We have 13 films that contain germanium and want the one whose electron affinity is 4.11 eV, give or take 0.07 eV. Each candidate is calculated separately with PBEsol in GPAW 26.7.0. Here are the mean nearest-neighbour distances of the candidates, taken from calculations done before:

```
candidate         crystal structure    film  mean nearest-neighbour distance (Å)
Pt2GeCO2(010)                    Pc  10.8 Å                               1.6565
Ge3TeSeS(11-20)                P3m1   4.0 Å                               2.5255
ZnGeN2(010)                  Pna2_1   9.6 Å                               1.8719
Ge3Sn2Te3S2(010)                 Cm   4.1 Å                               2.6350
In2Ge2O7(110)                  C2/m   5.2 Å                               1.8379
Si2GeN4(010)                 P2_1/m   4.4 Å                               1.7087
TiGeO4(001)                  P2_1/c   9.8 Å                               1.8464
GeS2(110)                     I-42d   9.8 Å                               2.1791
GeO2(100)                      Pbcn   8.7 Å                               1.8454
SiGe5C6(10-10)                 P31m   9.5 Å                               1.7248
SiGeO4(001)                      C2   6.3 Å                               1.6412
GeSnTeS(11-20)                  R3m   8.3 Å                               2.5758
Cs2GeCl6(111)                 Fm-3m   5.9 Å                               2.5817
```

What helps in picking candidates is that, for films that contain germanium, earlier results mostly pair a larger mean nearest-neighbour distance with a smaller electron affinity.

1. First up is SiGeO4(001), with an electron affinity of 5.22 eV.
2. The result is above the target, so I moved to a crystal with a larger mean nearest-neighbour distance, namely GeS2(110) (2.1791 Å). That gives 4.66 eV.
3. To bring the value down, the next candidate needs a larger mean nearest-neighbour distance. That is GeSnTeS(11-20), with 2.5758 Å, which gives 4.06 eV.

So this crystal is the one, found after three runs.